Which of 9 films with (101) faces that contain nickel has a net spin moment per atom of 1.719 μB, within 0.060 μB? Candidates were calculated one after another with PBE in SIESTA. For each candidate, the table below lists the density of states near the Fermi level from earlier calculations.

| candidate | crystal structure | film | DOS within 0.2 eV of the Fermi level (states/eV per atom) |
|---|---|---|---|
| FeNi(101) | P4/mmm | 12.3 Å | 0.803 |
| Mn2Fe3Ni5(101) | – | 10 Å, Mn at the surface | 0.751 |
| FeNi2Ru(101) | – | 8 Å, Ru at the surface | 1.070 |
| NiPt(101) | P4/mmm | 17.4 Å | 1.528 |
| MnFeNi2(101) | – | 8 Å, Mn at the surface | 0.847 |
| FeNi2Pt(101) | – | 8 Å, Pt at the surface | 0.916 |
| Fe3Ni5Pt2(101) | – | 10 Å, Pt at the surface | 0.846 |
| TlNi2SO(101) | – | 7 Å, O at the surface | 0.911 |
| KNi2S2(101) | I4/mmm | 11.0 Å | 0.955 |

In earlier results for films with (101) faces that contain nickel, those with a higher density of states near the Fermi level were mostly found to have a smaller net spin moment per atom, and the candidates were selected accordingly.

We began with FeNi2Pt(101), whose net spin moment per atom comes out as 1.106 μB.

Being too low, the value calls for a lower density of states near the Fermi level. For Mn2Fe3Ni5(101), with 0.751 states/eV per atom, the result is 1.821 μB.

Assuming a linear relation between the last two points, the target corresponds to a density of states near the Fermi level of roughly 0.775 states/eV per atom. Among the candidates left, FeNi(101) is closest at 0.803 states/eV per atom, and it yields 1.703 μB.

Since its value matches the target of 1.719 μB within the tolerance, this crystal is the one that was looked for.